Search for the strain along [100] under uniaxial stress at which Mg3CdF8 (Cmmm) reaches a target density

This section describes a search for the strain along [100] under uniaxial stress that brings the density of Mg3CdF8 (Cmmm) to 3.812 g/cm³, with a tolerance of 0.005 g/cm³. All runs use PBEsol in Quantum ESPRESSO 7.5. Runs are restricted to the settings 0, +1.5, +3 and +4.5 %.

At 0 %, a value of 3.880 g/cm³ is obtained in the first run. The next setting is +3 %, since the value so far is too high and stretching a crystal usually lowers its density. The run with +3 % returns 3.810 g/cm³. This result is accepted as within the tolerance, and the search is concluded.